The following runs, performed with PBE in Quantum ESPRESSO, seek the biaxial strain in the (0001) plane that brings the volume per atom of Ga6AsP5 (P3m1) to 22.1 Å³, with a tolerance of 0.1 Å³. Calculations are available only at the following settings: -1, 0, +1 and +2 %.

The initial setting is 0 %, and the corresponding result is 21.4 Å³. So far the result is too low. It is known that stretching a crystal usually gives it more volume. The search therefore moves to +2 %, which yields 22.1 Å³. This value meets the target of 22.1 Å³ within the tolerance, which concludes the search.